My goal was a mean nearest-neighbour distance of 1.8839 Å for GaCuO2 (R-3m), within 0.0009 Å, by adjusting the biaxial strain in the (10-10) plane. I did the calculations in the unnamed plane-wave code at the PBEsol level. I can't choose the setting freely. The runs can be done at -0.5, 0, +0.5 and +1 % and at no other values.

My first run, at 0 %, gave 1.8780 Å.

The last result was too low, and since stretching a crystal usually moves its atoms apart, +0.5 % was the sensible next setting. That run gave 1.8835 Å.

This is close enough to 1.8839 Å, and the search ended with that run.